Calculations with LDA in GPAW 26.7.0 are used to find the biaxial strain in the (110) plane at which the mean nearest-neighbour distance of BAs (zinc blende) comes to 2.0646 Å, to within 0.0010 Å. Calculations are available only at -1, 0, +1 and +2 %.

Starting at 0 %, the calculation gives 2.0520 Å. Because stretching a crystal usually moves its atoms apart, a value that is too low points to +1 % as the next setting. This run gives 2.0581 Å.

On a linear estimate from the last two points, the target would be met at about +2.1 %. A run at +2 %, the nearest setting available, gives 2.0642 Å. This lies within the tolerance, and no further runs are required.